To answer at which biaxial strain in the (001) plane the mean nearest-neighbour distance of Zr2Al (I4/mcm) reaches 2.8047 Å within 0.0007 Å, runs with PBEsol in GPAW are carried out. Only the settings -1, -0.5, 0, +0.5 and +1 % were available for the runs.

The first run, at 0 %, gives 2.8141 Å. It is known that stretching a crystal usually moves its atoms apart. With the present value too high, the next run therefore uses -0.5 %, which yields 2.8098 Å. A straight line through the last two runs reaches the target at about -1.09 %. The nearest available setting is -1 %, and it gives 2.8048 Å. The tolerance is satisfied at this point, which concludes the search.